**Which of the crystals of space group C2/m comes closest to the wanted mean nearest-neighbour distance**

This page tracks a search through 14 crystals of space group C2/m for a mean nearest-neighbour distance of 2.1239 Å within 0.0300 Å, with each candidate calculated separately in the unnamed plane-wave code at the r2SCAN+rVV10 level.

The mean atomic mass is already known for every candidate and is listed below.

```
candidate	mean atomic mass (u)
Mg4HfSnO8	37.3
Pt2Sn3S10	71.1
TaPt5	192.7
Sc4GaN5	32.0
Sc6BN7	27.0
Sc4BN5	26.1
Bi4Te3S3	131.5
AlBr3	66.7
In4Te3S3	93.8
Sc4AlN5	27.7
V2Mn2O7	29.4
Lu2Pb2O7	79.7
HfSnSeS3	78.7
As2Te3	106.5
```

Since earlier results for crystals of space group C2/m show that those with a higher mean atomic mass mostly have a larger mean nearest-neighbour distance, we let the mean atomic mass guide which candidate comes next. For TaPt5, the first candidate, the calculation yields 2.7338 Å. The target lies below this value. The next crystal should have a lower mean atomic mass, and As2Te3, at 106.5 u, is chosen. Its result is 2.7058 Å. Because the result is too high, we choose Sc4BN5 next, whose mean atomic mass of 26.1 u is lower. Its value is 2.0737 Å. A linear estimate based on the last two results points to a mean atomic mass of about 32.5 u. Among the candidates still open, Sc4GaN5 (32.0 u) is nearest, giving 2.2012 Å. That is too high, so a crystal with a lower mean atomic mass is next: Sc6BN7, whose mean atomic mass is 27.0 u. It gives 2.1212 Å. With this result the search is complete, as this crystal is the one we set out to find.